### A target effective electron mass among crystals that contain gallium

Which of 8 crystals that contain gallium has an effective electron mass of 0.279 mₑ, within 0.008 mₑ? To find out, we calculate the effective electron mass with r2SCAN in VASP, one candidate at a time. The table below lists the minimum direct gap for each candidate, taken from earlier calculations.

| candidate | structure | minimum direct gap (eV) |
|---|---|---|
| CaGa2Se4 | I-4 | 2.8 |
| Ga2InAs3 | I-4m2 | 0.5 |
| Al4Ga3InN8 | Cm | 2.6 |
| AlGaIn2P4 | P-4m2 | 1.8 |
| GaBiO3 | I4/mcm | 2.0 |
| ScGa2In3N6 | C2 | 1.7 |
| AlGa3Sb4 | Cm | 0.4 |
| Al2Ga3As5 | R3m | 1.3 |

Among crystals that contain gallium, earlier results show that the effective electron mass is mostly larger when the minimum direct gap is larger. This guided which candidate we tried.

1. First we calculate AlGa3Sb4, which gives 0.054 mₑ.
2. That is too low. The next candidate should have a larger minimum direct gap, so we choose Al4Ga3InN8, with 2.6 eV, and obtain 0.249 mₑ.
3. That lies below the target, so we move to CaGa2Se4, which has a larger minimum direct gap of 2.8 eV. The calculation gives 0.275 mₑ.

With this result the crystal meets the requirement, and the search stops.